## A search among crystals of space group P3m1 that contain tin for a given density of states near the Fermi level

The target is a density of states near the Fermi level of 0.041 states/eV per atom, within 0.010 states/eV per atom, among 9 crystals of space group P3m1 that contain tin. We evaluate the candidates singly with SCAN in VASP 6.6.1. The structures come from a prior relaxation with r2SCAN.

The known mean atomic mass of all candidates appears in the table below.

| candidate | mean atomic mass (u) |
|---|---|
| Si4SnC | 40.5 |
| Ge2Sn5C3 | 77.5 |
| Ag2AuSn | 132.9 |
| Si5Sn3 | 62.1 |
| Au3PdSn | 163.2 |
| Pd3Pt2Ge2Sn3 | 121.1 |
| Si4GeSnC4 | 35.2 |
| InCuAu2Sn | 138.2 |
| GeSn3C2 | 75.5 |

Earlier results for crystals of space group P3m1 that contain tin show that those with a higher mean atomic mass mostly have a higher density of states near the Fermi level. This guides the choice of candidates.

For Ag2AuSn, the first candidate, we obtain a density of states near the Fermi level of 0.274 states/eV per atom. Too high. The next candidate, Si5Sn3, has a lower mean atomic mass (62.1 u) and yields 0.041 states/eV per atom. This crystal is the one the search looks for, so it ends here.